# On the choice of thickness of a film with (110) faces that gives Cu (fcc) a desired mean nearest-neighbour distance

This section follows a search for the thickness of a film with (110) faces that gives Cu (fcc) a mean nearest-neighbour distance of 2.4854 Å, within 0.0020 Å, the mean nearest-neighbour distance being calculated with EAM in LAMMPS. Only the settings 3.8, 5, 6.3 and 7.5 Å are open to calculation, which means that the value in question has to be located within this fixed set.

Starting at 5 Å, one obtains 2.4982 Å. The result exceeds the target. With only one run it is not yet known which way the setting should change, so a second run follows at 3.8 Å, and it yields 2.4846 Å. That is close enough to 2.4854 Å, so no further run is needed.